**Finding the shear strain between [010] and [001] that gives ZrHfSe4 (C2/m) a target mean nearest-neighbour distance**

The target is a mean nearest-neighbour distance of 2.6657 Å (within 0.0010 Å) for ZrHfSe4 (C2/m). Calculations with PET-OMat-S+D3(BJ) in UPET locate the required shear strain between [010] and [001]. We considered exclusively the values 0, +2.25, +4.5 and +6.75 %.

Starting from 0 %, the result is 2.6712 Å. Here the first setting, taken from one end of the range, gave too high a result. Consequently, the search moves to +2.25 %, which gives 2.6655 Å. The result agrees with the target of 2.6657 Å within the tolerance, and the search is complete.